# Data on FeCoNi2 (Pmma): biaxial strain in the (001) plane and the resulting density

The density of FeCoNi2 (Pmma) is to be brought to 8.768 g/cm³, within 0.020 g/cm³, by adjusting the biaxial strain in the (001) plane. Each setting is calculated with MACE-MPA-0 using MACE. Calculations are available only at the following settings: -1.6, -0.8, 0, +0.8 and +1.6 %.

At 0 %, the first run yields 8.597 g/cm³. The next run uses -0.8 % and gives 8.686 g/cm³. This choice follows from the value so far being too low, since stretching a crystal usually lowers its density. On a straight line through the two latest runs, the target falls at about -1.54 %. At -1.6 %, the nearest setting, the value is 8.771 g/cm³. The result agrees with the target of 8.768 g/cm³ within the tolerance, so the search stops here.